### Adjusting pressure to reach a chosen lattice parameter c in Y2PF3 (Cmmm)

Calculations with r2SCAN in VASP were used to find the pressure that brought the lattice parameter c of Y2PF3 (Cmmm) to 4.1172 Å, within 0.0100 Å. We could run the calculations at 0, 2, 4 and 6 GPa, and at no other settings.

The first run, at 4 GPa, gave 4.0491 Å. Result too low. Because pressure usually shortens the lattice parameters, the search moved to 2 GPa, which returned 4.1184 Å. This result was close enough to the target of 4.1172 Å, within the tolerance, and the search was finished. By interpolation between the runs, the setting for exactly 4.1172 Å was about 2.03 GPa.